**Finding the pressure at which NaInTe2 (I4/mcm) reaches a target band gap**

Using VASP with r2SCAN, we search for the pressure that gives NaInTe2 (I4/mcm) a band gap of 0.92 eV, accepting any result within 0.01 eV of this value. The setup permits computations at 0, 0.5, 1 and 2 GPa, and no further settings are included in the series.

The search opens with a run at 0 GPa, which gives 1.01 eV. The extreme setting used in the first run produced a value that was too high, which leaves only one side of the range open. The run with 1 GPa follows and gives 0.96 eV. A straight line through the last two runs reaches the target at about 1.80 GPa. The nearest available setting is 2 GPa, and there the calculation gives 0.92 eV. This lies within the tolerance around the target of 0.92 eV, so the search ends here after three runs.